On the biaxial strain in the (110) plane required for a chosen strain normal to the plane in BaSrHfTiO6 (I-4)

Using GPAW 26.7.0 at the PBEsol level, we search for the biaxial strain in the (110) plane at which BaSrHfTiO6 (I-4) attains a strain normal to the plane of 0.7 %, to within 0.1 %. Runs are available exclusively at -2, -1, +1 and +2 %, and no intermediate settings were examined.

At +2 %, the first run returns -1.2 %. The result to date is too low. It is established that a crystal that is stretched in a plane usually gets thinner across it, so the search continues with -1 %, for which a value of 0.6 % is obtained. The target is reproduced within the tolerance, and the search terminates at this point.